To identify which of 12 crystals that contain germanium has a mean nearest-neighbour distance of 2.383 Å within 0.040 Å, we calculate the candidates one at a time with PBEsol in VASP. The table collects the mean atomic mass of the candidates, which we know before starting.

```
candidate            mean atomic mass (u)
HfW2GeO8 (Immm)                        62
VWSi3Ge (Amm2)                         65
Si8Ge3Sn (P3m1)                        47
ZrCo6Si2Ge4 (P-6m2)                    61
GeCO4 (F-43m)                          25
TiSi2GeO8 (P-1)                        25
Zn3Ag3GeSn (Pm)                        89
W2SiGeO8 (C2/m)                        50
CdGeB4 (Pmmm)                          38
NbSi4Ge4C (R3m)                        51
GePb2 (I-4m2)                         162
Ta3V7Ge6 (P-62m)                       83
```

The choice follows a trend from earlier results for crystals that contain germanium: those with a higher mean atomic mass mostly show a larger mean nearest-neighbour distance.

The search begins with GeCO4, which yields 1.427 Å. The value falls short of the target, and we choose Zn3Ag3GeSn, whose mean atomic mass is higher at 89 u. It gives 2.719 Å. The straight line through the last two results meets the target at a mean atomic mass of about 72 u, so VWSi3Ge, with 65 u, comes next. It gives 2.575 Å. A linear estimate from the last two points suggests a mean atomic mass near 33 u. The closest remaining candidate is CdGeB4, at 38 u, giving 2.058 Å. The last two results place the target at a mean atomic mass of about 55 u on a straight line. Nearest among the remaining crystals is NbSi4Ge4C (51 u), which gave 2.256 Å. A linear estimate from the last two points suggests a mean atomic mass near 59 u. The closest remaining candidate is ZrCo6Si2Ge4, at 61 u, giving 2.398 Å. With this result, the search finds the crystal that matches the target of 2.383 Å.